The candidates are 8 crystals of space group Pm-3m, and the target is a volume per atom of 21.05 Å³, within 0.40 Å³. Calculations with PBE in the unnamed code treat them one at a time.

The mean atomic mass of each candidate is already known and listed below.

| candidate | mean atomic mass (u) |
|---|---|
| Hf3N4 | 84.5 |
| ScTa3Os | 155.6 |
| Pd4Os | 123.2 |
| CsRh3H4 | 55.7 |
| Ru3Sb5 | 114.0 |
| BeB12 | 10.7 |
| W3Si2 | 121.5 |
| Si2P3 | 29.8 |

The choice is guided by earlier results for crystals of space group Pm-3m: in these, a higher mean atomic mass mostly comes with a larger volume per atom.

First, Hf3N4 is calculated, giving a volume per atom of 12.64 Å³. The next candidate, ScTa3Os, has a higher mean atomic mass of 155.6 u, chosen because the last result was too low. Its result is 23.20 Å³. The value is too high, which points to a lower mean atomic mass. The next candidate, Pd4Os at 123.2 u, gives 21.31 Å³. This is the crystal sought, and the search ends.